## Finding a crystal with a given substitution energy among indium-doped crystals

Here is our question. Which of 14 indium-doped crystals has a substitution energy of 1.37 eV, within 0.20 eV? We calculate the substitution energy for one candidate at a time, using PBE in VASP.

Earlier calculations give the distance to the site's neighbours of each candidate. The table below lists these values.

```
candidate   crystal structure                                                              defect  mean distance to neighbours (Å)
Si3GeO8                  Cmmm                                          In-doped, cell of 24 atoms                            2.075
KZnP                 P6_3/mmc  In-doped, −1% biaxial strain in the (0001) plane, cell of 24 atoms                            2.472
Zn2HgSn3P6              P-4m2                                          In-doped, cell of 24 atoms                            2.566
Al3GaAs3P                 R3m                                          In-doped, cell of 32 atoms                            2.578
Al3GaPN3                 P3m1                                          In-doped, cell of 32 atoms                            2.172
ZnPd                   P4/mmm                                          In-doped, cell of 32 atoms                            2.822
Ba2SnO4                I4/mmm                                          In-doped, cell of 35 atoms                            2.185
SiGeN2O                  P2_1                                          In-doped, cell of 30 atoms                            2.083
CuAuSnBi                 P3m1                                          In-doped, cell of 36 atoms                            2.885
ScTiN2                   Pmmn                                          In-doped, cell of 32 atoms                            2.260
Ti2GaCuO6                  R3                                          In-doped, cell of 40 atoms                            2.173
ZrTiO4                  I-4m2                                          In-doped, cell of 30 atoms                            2.158
SiGeSn                   P3m1                                          In-doped, cell of 24 atoms                            2.726
MgAl3B8                P6/mmm                                          In-doped, cell of 48 atoms                            2.563
```

We can use earlier results for indium-doped crystals. In these, a larger distance to the site's neighbours usually comes with a lower substitution energy. So the distance to the site's neighbours helps us choose.

1. We start with In-doped ScTiN2. The calculation gives 5.19 eV.
2. The result is above what we want. We turn to In-doped SiGeSn, which has a larger distance to the site's neighbours of 2.726 Å. Its calculation gives 0.61 eV.
3. A straight line through the last two results puts the target at a distance to the site's neighbours of about 2.649 Å. Of the remaining candidates, In-doped Al3GaAs3P comes nearest (2.578 Å), and it gives 0.28 eV.
4. Here the rule of thumb fails. In-doped Al3GaAs3P moved us away from the target. The distance to the site's neighbours does not explain everything. We continue. Because the last result is too low, the search moves to a crystal with a smaller distance to the site's neighbours, namely In-doped KZnP (2.472 Å). The result is 1.44 eV.

This is the crystal we were looking for. The search stops here.